The goal is a minimum optical phonon frequency of 37.13 cm⁻¹, within 0.40 cm⁻¹, for AlCuTe2 (P3m1), and the setting we vary is the pressure. All runs use MACE-MPA-0 in MACE. Only the settings 0, 2, 4 and 6 GPa are available for runs, so the search is limited to these.

The first run, at 0 GPa, gives 39.99 cm⁻¹. Since the extreme setting we began with gave a value that was too high, the search could only proceed in one direction. Running 4 GPa next gave 34.76 cm⁻¹.

Fitting a straight line through the two most recent results gives about 2.2 GPa, and the nearest setting, 2 GPa, yields 37.25 cm⁻¹. The result is within the tolerance, which completes the search after three runs.

The table below lists every run described above, in the order they were carried out.

| pressure (GPa) | min. optical phonon at Γ (cm⁻¹) |
|---|---|
| 0 | 39.99 |
| 4 | 34.76 |
| 2 | 37.25 |